This entry searches 13 crystals that contain aluminium for a band gap of 2.73 eV within 0.10 eV. Each candidate is calculated in turn with PBEsol in SIESTA. Known mean nearest-neighbour distance of the candidates, from earlier calculations:

| candidate | mean nearest-neighbour distance (Å) |
|---|---|
| YScAl2N4 (Pmm2) | 2.11 |
| Al3Ga2Sb4As (Cm) | 2.59 |
| Al3NiCu (P3m1) | 2.43 |
| AlO (I4/mmm) | 1.94 |
| AlGa2InAsP3 (Ima2) | 2.42 |
| Al2RhRu (Pm) | 2.57 |
| LaScAl2O6 (Imm2) | 1.96 |
| Al2Ga4AsP5 (Pmm2) | 2.38 |
| AlNi (P-3m1) | 2.41 |
| AlCuHg2Se4 (I-4) | 2.46 |
| LiAlCu2 (Heusler) | 2.51 |
| NbAlRhRu (P4mm) | 2.61 |
| NbAlO4 (C2/m) | 1.87 |

The candidates are crystals that contain aluminium. Earlier results for crystals that contain aluminium indicate that a larger mean nearest-neighbour distance mostly comes with a smaller band gap, and this guides which candidate is tried. The first candidate is Al3Ga2Sb4As, with a band gap of 0.57 eV. The result falls short of the target. Next is YScAl2N4, whose mean nearest-neighbour distance is smaller at 2.11 Å, and it gives 0.71 eV. The next candidate, NbAlO4, has a smaller mean nearest-neighbour distance of 1.87 Å and gives 3.44 eV. The last two results, joined by a straight line, point to a mean nearest-neighbour distance of about 1.93 Å. Of the remaining crystals, AlO (1.94 Å) is nearest, with 2.67 eV. With this result the crystal meets the target of 2.73 eV, after four runs in all.